Which of the 11 crystals of space group P6_3/mmc reaches a minimum direct gap of 1.231 eV, within 0.100 eV? We answer this by calculating candidates one at a time with r2SCAN in VASP. Earlier calculations already give the mean nearest-neighbour distance for every candidate. These values are collected here.

```
candidate  mean nearest-neighbour distance (Å)
ScN                                       2.15
SrAl2P2                                   2.57
CaCN2                                     1.54
YScO3                                     2.11
GaInO3                                    1.99
Cs3Sb                                     3.90
NaInO2                                    2.13
MgWN2                                     2.13
LaN                                       2.48
PbSe                                      2.98
PbTe                                      3.18
```

Within crystals of space group P6_3/mmc, earlier results link a larger mean nearest-neighbour distance to a smaller minimum direct gap in most cases. This relation shapes the choice of candidates.

We started with GaInO3, which gives 2.405 eV. The target lies lower, so we went to a crystal with a larger mean nearest-neighbour distance: SrAl2P2, at 2.57 Å, which gives 1.715 eV. The last two results define a straight line that reaches the target at a mean nearest-neighbour distance of about 2.98 Å. Among those left, PbSe is closest (2.98 Å), and its result is 1.475 eV. A linear estimate from the two most recent results gives a mean nearest-neighbour distance of about 3.40 Å. The nearest remaining crystal is PbTe, with 3.18 Å, and it gives 1.395 eV. Since the value is too high, we picked Cs3Sb, which has a larger mean nearest-neighbour distance of 3.90 Å. The result is 0.545 eV. The search has ended without a match. Taken together, the results so far and the rule that guided the search place the wanted crystal at mean nearest-neighbour distance between 3.18 Å and 3.90 Å, but none of the untried candidates falls in that range. The nearest result came from PbTe, at 1.395 eV.